# Volume per atom among crystals that contain titanium

Our aim was to find a candidate among 9 crystals that contain titanium with a volume per atom within 0.400 Å³ of 15.898 Å³. The calculations were done one crystal at a time in SIESTA with vdW-DF-cx.

We already have the mean atomic mass for all candidates. It is given in the following table.

| candidate | structure | mean atomic mass (u) |
|---|---|---|
| Hf2TiS6 | P-3m1 | 66.4 |
| Ti2AlCo2Ir | Amm2 | 72.1 |
| Li4ZrTiO6 | C2 | 21.9 |
| Ti2W2Se5S3 | P3m1 | 79.5 |
| HfTiSi2 | Cmmm | 70.6 |
| ZrTiGe2 | R-3m | 71.1 |
| ZrTi3Si3Ge | Pm | 49.0 |
| Ti2NbWO8 | Immm | 41.7 |
| TiNbGe | P3m1 | 71.1 |

Among crystals that contain titanium, earlier results show that a larger volume per atom is mostly found where the mean atomic mass is higher. This guided our choice.

First we calculated TiNbGe: 17.233 Å³. The result is too high. Hf2TiS6, with a mean atomic mass of 66.4 u, is a candidate with a lower mean atomic mass, and it gives 20.638 Å³. For Hf2TiS6, the result moved away from the target, against the rule of thumb, so the mean atomic mass is not all that counts. We carried on with the search. Since the result is too high, I moved to a crystal with a lower mean atomic mass, namely Ti2NbWO8 (41.7 u), which gives 10.966 Å³. Following a straight line through the last two points, the target should be at a mean atomic mass of roughly 54.3 u. ZrTi3Si3Ge (49.0 u) is the closest remaining candidate, and it gives 15.807 Å³. Since this is within the tolerance of the target, we can stop here.